### A search of films with (001) faces for a given ionisation energy

The task is to find a crystal with an ionisation energy of 4.914 eV, within 0.100 eV, among 12 films with (001) faces. The ionisation energy of each candidate is computed separately with LDA in CP2K. The geometries used here come from an earlier relaxation with PBEsol. Values of band gap for the candidates, known from earlier calculations, are given in the table.

```json
[
  {"candidate": "PbGeO3(001)", "crystal structure": "C2/m", "film": "6.7 Å", "band gap (eV)": 1.762},
  {"candidate": "Ga2AsP(001)", "crystal structure": "C2/m", "film": "6.7 Å", "band gap (eV)": 0.550},
  {"candidate": "SiGeO4(001)", "crystal structure": "P2_1", "film": "14.0 Å", "band gap (eV)": 2.567},
  {"candidate": "PbSO3(001)", "crystal structure": "Pnma", "film": "10.2 Å", "band gap (eV)": 3.227},
  {"candidate": "Sc2AlN3(001)", "crystal structure": "Immm", "film": "18.3 Å", "band gap (eV)": 0.539},
  {"candidate": "Mg2ZnO3(001)", "crystal structure": "I4/mmm", "film": "12.7 Å", "band gap (eV)": 2.056},
  {"candidate": "Ge(001)", "crystal structure": "P4_32_12", "film": "7.0 Å, H-capped", "band gap (eV)": 1.529},
  {"candidate": "Rb2CaH4(001)", "crystal structure": "I4/mmm", "film": "14.6 Å", "band gap (eV)": 2.763},
  {"candidate": "Sc2InN3(001)", "crystal structure": "Immm", "film": "9.6 Å", "band gap (eV)": 0.676},
  {"candidate": "Na3AsS4(001)", "crystal structure": "I-43m", "film": "7.0 Å", "band gap (eV)": 2.005},
  {"candidate": "SnTe2(001)", "crystal structure": "Pa-3", "film": "7.5 Å", "band gap (eV)": 0.547},
  {"candidate": "SiGeN2O(001)", "crystal structure": "P2_1", "film": "9.6 Å", "band gap (eV)": 2.729}
]
```

In earlier results for films with (001) faces, crystals with a larger band gap mostly have a higher ionisation energy. This rule, which applies to films with (001) faces, directs the search.

For Na3AsS4(001), the first candidate, the calculation gives 6.194 eV. The result exceeds the target. We therefore choose Sc2InN3(001), whose band gap is smaller (0.676 eV), and obtain 4.150 eV. The result is below target, so a larger band gap is called for. Ge(001) has 1.529 eV and comes out at 4.846 eV. This crystal is the one sought, and the search ends.